Among 9 crystals that contain hydrogen, I look for a volume per atom of 5.2 Å³ within 0.3 Å³. Each candidate is calculated in turn with r2SCAN+rVV10 in VASP. The mean atomic mass is already known for every candidate and is listed below.

| candidate | mean atomic mass (u) |
|---|---|
| NaH (rock salt) | 12.00 |
| SrSiH6 (R-3m) | 15.22 |
| CaSiH6 (Amm2) | 9.28 |
| BaTeH6 (R-3) | 33.87 |
| BeH2 (fluorite) | 3.68 |
| GeSnH6 (R-3m) | 24.67 |
| SrSiH6 (P4/mmm) | 15.22 |
| MgBH5 (P4/mmm) | 5.74 |
| CaSiH6 (R-3) | 9.28 |

Among crystals that contain hydrogen, a higher mean atomic mass has mostly gone with a larger volume per atom in earlier results, and I rely on this to choose among the candidates.

I begin with BaTeH6 and find a volume per atom of 14.1 Å³. Too high. A crystal with a lower mean atomic mass comes next, namely MgBH5 at 5.74 u, which gives 6.0 Å³. With the result above the target, I move to BeH2, whose mean atomic mass of 3.68 u is lower. The calculation gives 5.1 Å³. The value agrees with 5.2 Å³ within the tolerance, so this crystal is the answer to the search.